Calculations with MACE-MPA-0 in MACE 0.3.16 are used to find the pressure at which the lattice parameter c of La2TiFeO6 (P4/mmm) matches 3.941 Å, with a tolerance of 0.002 Å. Runs were possible at 0, 1.5, 3 and 6 GPa only, and the discussion below is confined to these settings.

A first run is made at 1.5 GPa, yielding 3.949 Å.

At 3 GPa, the calculation gives 3.940 Å. This setting was selected because the preceding value was too high and because pressure usually shortens the lattice parameters.

This lies within the tolerance, and the search therefore ends after two runs.